There are 11 crystals of four elements to choose from. We want one with a minimum direct gap of 0.619 eV, give or take 0.080 eV. We calculate one candidate at a time with PBEsol in GPAW. For each candidate, the volume per atom is already known from earlier calculations. The table shows these values.

| candidate | structure | volume per atom (Å³) |
|---|---|---|
| Zr2SnPbO6 | P4/mmm | 14.1 |
| CaLi3GaTe4 | P-43m | 29.2 |
| InPbAsSe | R3m | 32.9 |
| Si3Ge5SnPb | P1 | 24.3 |
| Li2Ag2TeSe | P4mm | 19.7 |
| BaTi2SnO6 | Fm-3m | 12.3 |
| K3NaW2O6 | P-3 | 20.2 |
| ZrHfSn2O6 | Pmm2 | 14.1 |
| Ba3MgNb2O9 | P-3m1 | 13.5 |
| Zr2SiGeO8 | Pm | 10.7 |
| NaGa2AgTe4 | I-4 | 31.6 |

The choice was guided by earlier results for crystals of four elements. In that group, those with a larger volume per atom mostly have a smaller minimum direct gap. Our first candidate is K3NaW2O6, with a calculated minimum direct gap of 1.992 eV. The result is above the target. The next candidate should have a larger volume per atom. We choose InPbAsSe, at 32.9 Å³. It gives 0.650 eV. It meets the target within the tolerance. The search needed two runs to find this crystal.